This section follows a search for the biaxial strain in its plane that brings the ionisation energy of PtSnSe2S2 (single layer) to 5.68 eV, with a tolerance of 0.01 eV, based on PBE runs in VASP. Runs are available at 0, +0.8, +1.6 and +2.4 % and at no other settings, which means the setting in question can only be one of these.

A first calculation at 0 % yields 5.49 eV. With the first run placed at an extreme setting and its result too low, the remaining choices all lay on one side of it. The search therefore continued with +1.6 %, and the result there was 5.62 eV. From a straight line through the last two runs, the target should be reached at about +2.34 %. The next run is therefore made at +2.4 %, the nearest setting available, and gives 5.68 eV. The run at +2.4 %, with 5.68 eV, meets the target of 5.68 eV, and the search ends after three runs.